The task is to find the biaxial strain in the (001) plane at which SrLaCuO4 (I4mm) has a mean nearest-neighbour distance of 2.0955 Å, to within 0.0002 Å. Calculations with PBEsol, performed in SIESTA 5.4.2, provide the answer. Each run must use one of the following settings: -3, -1.5, 0, +1.5 and +3 %.

The first run, at 0 %, gives 2.0974 Å. This lies above the target. A second run at +1.5 % is needed to establish the direction, and it gives 2.0954 Å. This result lies within the tolerance of the target, and the search ends here.